### Which of the crystals of 5 elements has the desired formation energy?

The task is to find, among 8 crystals of 5 elements, one whose formation energy equals -1.252 eV/atom to within 0.050 eV/atom. Candidates are calculated one after another with PBE+D3(BJ), using SIESTA. Each candidate's volume per atom is known from earlier work of this kind and is shown in the following table.

```
candidate      structure  volume per atom (Å³)
ZnCdSiGeO6            R3                 10.41
AlGaInSe2S            Cm                 25.27
KBaNaSnO4            P-1                 16.66
Mg2Zn3SnSe3S3       P31m                 23.72
MgZnCdS2O         Cmc2_1                 18.40
AlGa2In3Se4S2         Cm                 25.84
Al2GaInSb2As2       Pmm2                 27.56
MgZn3Sn2Se3S3       P31m                 25.00
```

The choice of candidates is guided by a trend seen in earlier results for crystals of 5 elements, in which a larger volume per atom is mostly accompanied by a higher formation energy. The first candidate is AlGaInSe2S, whose formation energy comes out as -0.663 eV/atom. Since the value is too high, the next candidate should have a smaller volume per atom. MgZnCdS2O, with 18.40 Å³, gives -1.253 eV/atom. That matches the target of -1.252 eV/atom, so this crystal is the one being looked for.